In this example we search for a value of the biaxial strain in the (001) plane. At that value, the volume per atom of PdPtSi (Amm2) should be 14.335 Å³, give or take 0.010 Å³. We use PET-MAD-S 1.6 in UPET for every run. Keep in mind that only a few settings are available. They are -0.8, 0, +0.8 and +1.6 %.

The first run is at +1.6 %. It gives 14.550 Å³. The current value is too high. Here the physics helps, since stretching a crystal usually gives it more volume. The next setting is therefore 0 %. It gives 14.401 Å³. From the last two runs, a linear estimate gives about -0.71 %. The nearest available setting is -0.8 %. It yields 14.341 Å³. We have hit the target within the tolerance. The search is over.